The target is a volume per atom of 20.07 Å³, within 0.40 Å³. There are 10 crystals of space group Pm-3m that contain selenium to choose from. Each is calculated in turn with r2SCAN in GPAW 26.7.0.

The mean atomic mass is known for all candidates. It is listed below.

```
candidate  mean atomic mass (u)
Pb4Se3S                  137.22
Zn4TeSe3                  78.25
Sr3CaSe4                  77.35
Mg3PbSe4                  74.50
Ca3MgSe4                  57.55
MgPb3Se4                 120.22
Sn4Se3S                   92.98
Pb4TeSe3                 149.16
Cd4TeSe3                 101.77
Mg3ZnSe4                  56.77
```

Among crystals of space group Pm-3m that contain selenium, a higher mean atomic mass mostly goes with a larger volume per atom. This follows from earlier results and guides the search. We start with Ca3MgSe4, which gives 24.97 Å³. The result is above the target. The next choice is Mg3ZnSe4, with a lower mean atomic mass of 56.77 u. It gives 20.09 Å³. This is the crystal we were looking for. No more candidates are needed.